Which of 8 crystals of space group Pmmn that contain germanium has a formation energy of -0.5545 eV/atom, to within 0.0200 eV/atom? We calculate the formation energy with PET-OMat-S in UPET, one candidate at a time. For each candidate, the table lists the mean nearest-neighbour distance from earlier calculations.

```
candidate   mean nearest-neighbour distance (Å)
TiTaSiGe                                   2.58
NiGe                                       2.38
SrLaPd4Ge4                                 2.71
ZrTiGe2                                    2.68
NiPtGe                                     2.39
TiNbSiGe                                   2.59
Mn3Fe3Ge2                                  2.46
WSiGe                                      2.64
```

For crystals of space group Pmmn that contain germanium, earlier results suggest that mean nearest-neighbour distance and formation energy mostly move in opposite directions. A candidate with a larger mean nearest-neighbour distance is therefore likely to have a lower formation energy, and we choose accordingly.

We begin with SrLaPd4Ge4, for which the calculation gives -0.7781 eV/atom. Since we are below the target, we choose a crystal with a smaller mean nearest-neighbour distance. TiTaSiGe, at 2.58 Å, gives -0.3363 eV/atom. A straight line through the last two results puts the target at a mean nearest-neighbour distance of about 2.64 Å. Among the crystals left, WSiGe comes nearest, with 2.64 Å, and it gives -0.1110 eV/atom. The value for WSiGe lies further from the target, which the rule of thumb did not predict. So the mean nearest-neighbour distance is not all that matters, and we go on. Since we are above the target, we choose a crystal with a larger mean nearest-neighbour distance. ZrTiGe2, at 2.68 Å, gives -0.5512 eV/atom. The search is finished, since this crystal comes close enough to -0.5545 eV/atom. It took four runs.